To find the biaxial strain in the (100) plane at which the mean nearest-neighbour distance of Ni2Cu3 (C2/m) comes to 2.5243 Å (within 0.0010 Å), I did a series of EAM calculations with LAMMPS. The setup allows runs at -0.75, 0, +0.75 and +1.5 %, but not at any other setting.

The first run, at -0.75 %, gave 2.4909 Å. With the current value too low, and given that stretching a crystal usually moves its atoms apart, the sensible next step was 0 %. It produced 2.5085 Å. Going by a straight line through the last two points, about +0.67 % should hit the target. The nearest setting, +0.75 %, gave 2.5245 Å. This lands close enough to the target of 2.5243 Å, and the search ended after three runs.